At which biaxial strain in the (010) plane does the density of ZnSe2C2 (Pc) come to 5.30 g/cm³, within 0.02 g/cm³? We answer this with PBEsol calculations in GPAW. Runs are available at -2.4, -1.2, 0, +1.2 and +2.4 % and at no other setting.

At 0 %, the first calculation yields 5.45 g/cm³. With the value too high, the study turns to the side that the physics favours, because stretching a crystal usually lowers its density. It runs +2.4 % and obtains 5.29 g/cm³. That meets the target of 5.30 g/cm³ within the tolerance, and the search stops after two runs.